The aim is to find the share of Si replaced by Sn at which Si3Ge3N8 (Pm) has a lattice parameter b of 3.280 Å, within 0.010 Å. The lattice parameter b is calculated with MACE-MPA-0 in MACE 0.3.16. The available settings are limited to 0, 33.3, 66.7 and 100 %.

The first run, at 33.3 %, gives 3.105 Å.
This is too low, and one run does not show in which direction to go, so a second run is made at 0 %. It gives 3.018 Å.
Reversing the direction, the next run at 66.7 % gives 3.182 Å.
The target is not yet reached in this direction. At 100 %, further on, the value is 3.278 Å.
The target value 3.280 Å is reached within the tolerance, which ends the search.